# On the share of Ga replaced by Al at which InGaZnO4 (R3m) attains a set mean nearest-neighbour distance

Sought: the share of Ga replaced by Al at which the mean nearest-neighbour distance of InGaZnO4 (R3m) reaches 1.9501 Å, within 0.0010 Å. This is answered by calculations with PBEsol in VASP. The available settings are limited to 0, 33.3, 66.7 and 100 %.

A first run at 66.7 % gives 1.9535 Å. This lies above the target. For a second point, the run at 33.3 % gives 1.9635 Å. Since the last step led away from the target, the search turns back. At 100 %, the result is 1.9479 Å. No setting meets the target. The results for the neighbouring settings 66.7 % and 100 % bracket 1.9501 Å, yet both fall outside the tolerance. 100 % comes closest, at 1.9479 Å. A straight line between the two results reaches the target near 87 %.